The task is to find a crystal with a mean nearest-neighbour distance of 2.454 Å among 11 crystals that contain molybdenum. A result within 0.005 Å counts. We run r2SCAN+D3(BJ) in VASP 6.6.1, one candidate at a time. Below is the known mean atomic mass of each candidate.

| candidate | structure | mean atomic mass (u) |
|---|---|---|
| MoSeS | P3m1 | 69.0 |
| ReMoSe4 | P2_1/m | 99.7 |
| MoTeSe | P6_3mc | 100.8 |
| NbMo3S8 | Imm2 | 53.1 |
| MoN | C2/m | 55.0 |
| Re2Mo2Se7S | Cm | 95.8 |
| W2Mo2SeS7 | Pm | 71.9 |
| Nb2WMoS8 | P3m1 | 60.2 |
| WMoSe4 | C2/m | 99.3 |
| Mo2SeS3 | Imm2 | 61.2 |
| W2Mo2Se5S3 | Cm | 87.6 |

We can use a trend seen in crystals that contain molybdenum. Those with a higher mean atomic mass mostly have a larger mean nearest-neighbour distance.

The first candidate is Re2Mo2Se7S. Its mean nearest-neighbour distance comes out at 2.479 Å. Too high, so the next pick has a lower mean atomic mass. That is W2Mo2Se5S3, at 87.6 u, and it comes out at 2.455 Å. This crystal is the one we were looking for.